Which of 9 crystals with the cubic perovskite structure that contain oxygen has a mean nearest-neighbour distance of 2.0908 Å, within 0.0070 Å? To answer this, the mean nearest-neighbour distance was calculated one candidate at a time using r2SCAN in the unnamed code. Since the mean atomic mass is already available for every candidate, it is given in the following table.

```
candidate,mean atomic mass (u)
YTiO3,37
InWO3,69
TiBiO3,61
BiFeO3,63
LiTaO3,47
SrSiO3,33
AlInO3,38
ZrCdO3,50
YAlO3,33
```

The choice of candidates was guided by earlier results for crystals with the cubic perovskite structure that contain oxygen, which show that those with a higher mean atomic mass mostly have a larger mean nearest-neighbour distance as well.

The search begins with InWO3, for which the calculation gives 2.1516 Å.

Since the result is too high, I chose a crystal with a lower mean atomic mass next, namely BiFeO3 (63 u), and it gives 2.0929 Å.

With a result of 2.0929 Å, BiFeO3 meets the target of 2.0908 Å, and the search was completed in two runs.